Calculations with PBE in the unnamed plane-wave code are used to find, among 12 crystals that contain copper, one whose maximum zone-centre phonon frequency without LO shift is 347 cm⁻¹ within 20 cm⁻¹. Candidates are taken one at a time. Earlier calculations provide the volume per atom of every candidate, as listed in the following table.

```
candidate  structure  volume per atom (Å³)
CuCl        wurtzite                  20.0
Cu2ZnSnS4        I-4                  20.4
CuAgPd2         C2/m                  15.1
Al3Cu2         P-3m1                  15.0
Cu2TeSe        P-6m2                  19.1
ScInCu2O4      P-3m1                  13.6
InCuSe2        I-42d                  25.4
AlGaCu2S4        I-4                  19.0
CuAuSn8         C222                  25.5
Cu3Ru          Fm-3m                  12.7
CuAg3Sn4       P-3m1                  22.7
GaInCu2O4      P-3m1                  12.8
```

Among crystals that contain copper, a larger volume per atom has mostly gone with a lower maximum zone-centre phonon frequency without LO shift in earlier results, and the choice of candidates is guided by this.

Beginning with Cu2TeSe, the result is 170 cm⁻¹.

Too low, so the search moves to a smaller volume per atom. Al3Cu2, at 15.0 Å³, yields 341 cm⁻¹.

The crystal sought has therefore been found, after two runs.